### Finding the right biaxial strain in the (010) plane for a chosen mean nearest-neighbour distance in Ga5InAs5P (Cm)

We look for the biaxial strain in the (010) plane that gives Ga5InAs5P (Cm) a mean nearest-neighbour distance of 2.45 Å, within 0.01 Å. Each run is a PBE calculation in VASP. Runs were possible at a fixed set of settings only. These were -1.5, 0, +1.5 and +3 %.

At 0 %, the calculation gives 2.47 Å.

The current value is too high. Here the physics helps, since stretching a crystal usually moves its atoms apart. The next setting is therefore -1.5 %. It gives 2.45 Å. That meets the target of 2.45 Å, so the search is over.